Using MACE-MPA-0 in MACE, we calculate the transverse speed of sound of 9 crystals that contain palladium one by one until a value of 1.680 km/s, within 0.060 km/s, is found. As a starting point, earlier calculations supply the volume per atom of each candidate, summarised below.

| candidate | structure | volume per atom (Å³) |
|---|---|---|
| NiPdGe | P-62m | 13.8 |
| PdSe2 | Pa-3 | 20.4 |
| CoNi3Pd2 | C2 | 12.6 |
| PdTe2 | Pa-3 | 25.1 |
| Cu2PdSn | P2_1/m | 15.1 |
| Ni7Pd | Fm-3m | 11.6 |
| Co3Ni2Pd | P3m1 | 11.8 |
| CoPdSi2 | Pmn2_1 | 13.2 |
| NiPd2RuSi8 | Cm | 15.3 |

Earlier results for crystals that contain palladium show that those with a larger volume per atom mostly have a lower transverse speed of sound. We use this to guide the choice among the candidates. For CoNi3Pd2, the first candidate, the calculation yields 2.585 km/s. Since the value is too high, we choose PdSe2, which has a larger volume per atom of 20.4 Å³. The calculation yields 1.856 km/s. Too high. Following the rule of thumb, we move to a larger volume per atom and calculate PdTe2 (25.1 Å³), which gives 1.685 km/s. This is close enough to the target of 1.680 km/s, so this is the crystal we set out to find.